The task was to find, among 9 crystals of three elements, one whose density was 12.59 g/cm³ within 0.40 g/cm³. Candidates were calculated one at a time with PBE in CP2K 2026.2.

The table gives the mean atomic mass of each candidate, known in advance.

```
candidate	structure	mean atomic mass (u)
HgPtPb4	I422	204
WSiGe	C2/m	95
WMoN	I4_1md	98
Sc3Al2N5	C2/m	26
Rb3SbSe4	I-42m	87
SrCaO2	P-6m2	40
HfSiO4	P-3m1	45
TiTaMo2	Pmmm	105
TaWGe2	P4/mmm	128
```

In earlier results for crystals of three elements, the density was mostly higher when the mean atomic mass was higher. The candidates were chosen with this in mind. The search began with WSiGe, at 10.78 g/cm³. The value fell short of the target, so we moved to a higher mean atomic mass and took TiTaMo2 (105 u), which gave 10.61 g/cm³. Contrary to the rule of thumb, TiTaMo2 took the result further from the target. The mean atomic mass alone did not decide the outcome, and we continued. Since the result was too low, we chose TaWGe2, with a higher mean atomic mass of 128 u. It gave 12.00 g/cm³. To bring the value up, we picked HgPtPb4, with a higher mean atomic mass of 204 u, and obtained 12.41 g/cm³. This was the crystal the search had been looking for, found after four runs.